**The in-plane stress of Sr2HfTiO6 (Amm2) as a function of biaxial strain in the (100) plane**

At what biaxial strain in the (100) plane does the in-plane stress of Sr2HfTiO6 (Amm2) reach -10.950 GPa within 0.900 GPa? Runs with r2SCAN in the unnamed code settle this. Calculations are available only at -3, -1.5, +1.5 and +3 %, so the answer must be chosen from these settings.

The first run, at +3 %, gives 6.620 GPa. It is known that more stretching needs more tensile stress. The present value is too high, so the search moves to -1.5 % and obtains -4.736 GPa. From a linear estimate based on the last two runs, the target should lie near -4.0 %. The run at -3 %, the nearest available setting, gives -10.714 GPa. This agrees with the target of -10.950 GPa within the tolerance, so the search ends after three runs.